The target is a substitution energy of 7.222 eV, within 0.300 eV, and the candidates are 9 antimony-doped crystals. Calculations with r2SCAN in the unnamed plane-wave code are run for one of them at a time.

The following table lists the distance to the site's neighbours for each candidate, taken from earlier calculations.

```
candidate,crystal structure,defect,mean distance to neighbours (Å)
MgZnSi2O6,R3,"Sb-doped, cell of 40 atoms",2.07
HfN,rock salt,"Sb-doped, cell of 54 atoms",2.32
Zr3GeO8,Cmmm,"Sb-doped, cell of 48 atoms",2.07
Hf2Ge,I4/mcm,"Sb-doped, cell of 24 atoms",2.87
TiSnS4,Imma,"Sb-doped, cell of 36 atoms",2.57
Bi2S3,–,"Sb-doped, sheet, cell of 30 atoms",3.11
Sc2BiP,P6_3/mmc,"Sb-doped, cell of 32 atoms",2.95
Pb7Te2S5,C2/m,"Sb-doped, cell of 28 atoms",2.97
WMoSe4,–,"Sb-doped, sheet, cell of 36 atoms",2.76
```

In earlier results for antimony-doped crystals, the distance to the site's neighbours and the substitution energy mostly move in opposite directions: a larger distance to the site's neighbours tends to come with a lower substitution energy. This informs which candidate we take.

First we calculate Sb-doped WMoSe4 and obtain 2.228 eV. We are below the target, so we move to a smaller distance to the site's neighbours and take Sb-doped Zr3GeO8 (2.07 Å). The result is 7.425 eV. So this is the crystal in question, and no further candidates need to be checked.